Among 8 sodium vacancies, which one has a defect formation energy of 2.38 eV to within 0.06 eV? We calculate the defect formation energy with PET-MAD-S 1.6 in UPET 0.3.1, taking one candidate at a time.

Earlier calculations provide the maximum shift of a host atom of every candidate. These values are collected in the following table.

```
candidate	crystal structure	defect	max. shift of a host atom (Å)
NaCuSe	P4/nmm	Na vacancy, cell of 23 atoms	0.096
Na2Li4InSb	R-3m	Na vacancy, cell of 31 atoms	0.621
NaAu2	cubic Laves	Na vacancy, cell of 23 atoms	0.236
NaAg2	cubic Laves	Na vacancy, cell of 23 atoms	0.186
Na2CdSn	P6_3/mmc	Na vacancy, cell of 31 atoms	0.456
NaCuAs	P6_3/mmc	Na vacancy, cell of 23 atoms	0.013
NaCu2	cubic Laves	Na vacancy, cell of 47 atoms	0.126
Na2Cd3S4	P-43m	Na vacancy (site 2 of 2), cell of 35 atoms	0.127
```

Among sodium vacancies, a larger maximum shift of a host atom mostly goes with a lower defect formation energy, as earlier results show. This tells us which candidates to try first.

For the Na vacancy in NaAu2, the first candidate, the calculation yields 1.45 eV.

Too low. Following the rule of thumb, we move to a smaller maximum shift of a host atom and calculate the Na vacancy in NaCuAs (0.013 Å), which gives 2.36 eV.

With this value inside the tolerance, the search is complete after two runs, and this crystal is the one sought.